**Tuning the mean nearest-neighbour distance of Ga8SeS7 (P3m1) by pressure**

This search looks for the pressure that gives Ga8SeS7 (P3m1) a mean nearest-neighbour distance of 2.3629 Å, within 0.0008 Å. All runs use PBE+D3(BJ) in GPAW. The choice is limited to 0, 0.5, 1 and 2 GPa. Runs at other settings are not possible.

Run 1, at 0 GPa: 2.3712 Å. The result is too high. From physics, pressure usually brings the atoms closer together. That points to 1 GPa as the next setting. 1 GPa gives 2.3631 Å. The target was 2.3629 Å. This result is within the tolerance. No further runs are needed.